Which of 11 crystals that contain germanium has a band gap of 0.73 eV, give or take 0.10 eV? To answer this, we calculate the band gap of one candidate after another, using r2SCAN+D3(BJ) in GPAW 26.7.0.

The table below lists the mean nearest-neighbour distance of every candidate, taken from earlier calculations.

\begin{tabular}{lrr}
\hline
candidate & structure & mean nearest-neighbour distance (Å) \\
\hline
GeO2 & rutile & 1.88 \\
GeBiTe3 & P-31m & 2.67 \\
GeP & R3m & 2.34 \\
GeC & wurtzite & 1.97 \\
GeC & rock salt & 2.16 \\
GeSiC2 & P-6m2 & 1.82 \\
GePbBr6 & P312 & 2.56 \\
GeS2 & Ibam & 2.23 \\
GeC & zinc blende & 1.98 \\
GeSnBi4Se8 & Cm & 2.82 \\
Ga2GeSe & I-42d & 2.45 \\
\hline
\end{tabular}

For crystals that contain germanium, earlier results suggest that a larger mean nearest-neighbour distance mostly goes with a smaller band gap. This trend helps us decide which candidate to try next. We begin the search with GeC (rock salt), obtaining a band gap of 0.00 eV. Since we are below the target, the next candidate should have a smaller mean nearest-neighbour distance. We choose GeC (wurtzite), whose mean nearest-neighbour distance is 1.97 Å, and get 2.72 eV. The result lies above the target. Following the rule of thumb, we pick a crystal whose mean nearest-neighbour distance is larger, namely GeC (zinc blende) (1.98 Å), and obtain 1.91 eV. No untried candidate has a mean nearest-neighbour distance between 1.98 Å and 2.16 Å, which is the range that the results so far and the guiding rule point to for the crystal we are after. The search for a crystal meeting the target of 0.73 eV therefore finishes after three runs without a match, and the best result remains that of GeC (rock salt), at 0.00 eV.